**Search over the pressure for a target maximum zone-centre phonon frequency without LO shift of AgI (wurtzite)**

Calculations with PBEsol in Quantum ESPRESSO are used to find the pressure at which AgI (wurtzite) has a maximum zone-centre phonon frequency without LO shift of 144 cm⁻¹, to within 3 cm⁻¹. No settings other than 0, 1, 2 and 4 GPa were considered in the runs.

A first run at 2 GPa gives 139 cm⁻¹. As the result is too low and its dependence on the setting is not yet known, 0 GPa is tried as a second point. It yields 124 cm⁻¹. The change moved the value away from the target. A run on the other side, at 4 GPa, gives 153 cm⁻¹. The target of 144 cm⁻¹ falls between the results for 2 GPa and 4 GPa, which are adjacent settings, yet neither result is within the tolerance. 2 GPa comes closest, at 139 cm⁻¹. A straight line between the two results gives about 2.7 GPa.